## Finding a wanted maximum gap near the Fermi level among niobium-doped crystals

Among 10 niobium-doped crystals, I wanted to find one with a maximum gap near the Fermi level of 3.671 eV, allowing 0.100 eV. Rather than calculating all of them, I computed the maximum gap near the Fermi level with r2SCAN in the unnamed code for one candidate after another. I begin with the distance to the site's neighbours of the candidates, known from earlier calculations and given in the table below.

| candidate | crystal structure | defect | mean distance to neighbours (Å) |
|---|---|---|---|
| K3TaO8 | I-42m | Nb-doped, cell of 48 atoms | 2.03 |
| AlN | wurtzite | Nb-doped, cell of 48 atoms | 2.10 |
| MnSnO3 | R-3 | Nb-doped, cell of 40 atoms | 2.06 |
| ZnTe | zinc blende | Nb-doped, cell of 32 atoms | 2.77 |
| InSb | zinc blende | Nb-doped, cell of 32 atoms | 2.76 |
| PbTe | rock salt | Nb-doped, cell of 32 atoms | 3.05 |
| Si3GeO8 | Cmmm | Nb-doped, cell of 48 atoms | 1.99 |
| Cs2SnI5Br | I4mm | Nb-doped, cell of 36 atoms | 2.78 |
| La2Ti2O7 | Cmc2_1 | Nb-doped, cell of 44 atoms | 1.97 |
| SiO2 | P3_221 | Nb-doped, cell of 27 atoms | 1.91 |

Among niobium-doped crystals, a larger distance to the site's neighbours has mostly gone together with a smaller maximum gap near the Fermi level in earlier results, and I let this guide my choice.

1. For Nb-doped InSb, the first candidate, I obtain 0.231 eV.
2. Since the value falls short of the target, the next candidate should have a smaller distance to the site's neighbours. I chose Nb-doped SiO2 (1.91 Å) and obtained 3.622 eV.

I stop here, since this crystal meets the target of 3.671 eV.